Which of the crystals that contain hafnium reaches a given minimum direct gap

Which of 9 crystals that contain hafnium has a minimum direct gap of 0.97 eV, within 0.09 eV? We calculate the minimum direct gap with PBEsol in the unnamed code, one candidate after another.

The table below collects the formation energy of every candidate from earlier calculations.

```json
[
  {"candidate": "Ba2CaHf3O9 (P-3m1)", "formation energy (eV/atom)": -3.365},
  {"candidate": "Ba3ZrHf2O9 (P-3m1)", "formation energy (eV/atom)": -3.412},
  {"candidate": "Ca2ZrHfO6 (P4/mmm)", "formation energy (eV/atom)": -3.218},
  {"candidate": "HfZnCu2Se4 (I-4)", "formation energy (eV/atom)": -0.572},
  {"candidate": "ZrHf2TiO8 (C222)", "formation energy (eV/atom)": -3.396},
  {"candidate": "HfSiSn2O8 (P2)", "formation energy (eV/atom)": -2.354},
  {"candidate": "Hf2NbAlO8 (I-4)", "formation energy (eV/atom)": -3.192},
  {"candidate": "KLaHf2O6 (Amm2)", "formation energy (eV/atom)": -3.309},
  {"candidate": "Hf2CoCuGe2 (R3m)", "formation energy (eV/atom)": -0.582}
]
```

The choice follows a trend from earlier results for crystals that contain hafnium: where the formation energy is higher, the minimum direct gap is mostly smaller.

We begin with ZrHf2TiO8, which gives 3.00 eV.

Since the result is too high, the next candidate has a higher formation energy. We choose Hf2CoCuGe2 (-0.582 eV/atom) and obtain 0.96 eV.

This crystal meets the target of 0.97 eV, and the search stops.